Using r2SCAN in VASP, we search for the pressure at which the lattice parameter a of YC2 (I4/mmm) comes to 3.55 Å, allowing a deviation of 0.01 Å. Our calculations admit no settings other than 0, 3, 6 and 12 GPa.

The first run, at 0 GPa, gives 3.68 Å. So far the value is too high. Given that pressure usually shortens the lattice parameters, the search turns to 3 GPa, where the calculation yields 3.64 Å.

A linear estimate from the last two runs places the target near 9.8 GPa. We run at 12 GPa, the closest available setting, and obtain 3.55 Å. The result is close enough to the target of 3.55 Å, so no further run is needed.